**Pressure as a control on the volume per atom of Mg2TiSiO6 (R3)**

At which pressure would the volume per atom of Mg2TiSiO6 (R3) come to 9.42 Å³, within 0.02 Å³? We answered this with PBE runs in ABINIT 10.8.3. Only the settings 0, 3, 6 and 9 GPa were accessible to the calculations.

Starting at 0 GPa, we obtained 9.74 Å³. Because pressure lowers the volume per atom, and the value so far was too high, we moved to 3 GPa. It gave 9.58 Å³.

From a straight line through the last two points, the target lay at about 6.0 GPa. The run at 6 GPa, the nearest setting, gave 9.43 Å³. It was within the tolerance, so the search stopped there.

The runs described above are summarised below in chronological order.

\begin{tabular}{lr}
\hline
pressure (GPa) & volume per atom (Å³) \\
\hline
0 & 9.74 \\
3 & 9.58 \\
6 & 9.43 \\
\hline
\end{tabular}